At which biaxial strain in the (001) plane does CeO2 (fluorite) reach a minimum direct gap of 2.322 eV, within 0.004 eV? I worked this out with r2SCAN calculations in VASP. Runs are possible at -2.4, -1.6, -0.8 and 0 % and at no setting in between.

I started at 0 %, which gave 2.258 eV.

After the first result came back too low at an end of the range, the search could only go one way. −1.6 % was next in line and returned 2.320 eV. That meets the target: at −1.6 %, the value is 2.320 eV. It took two runs.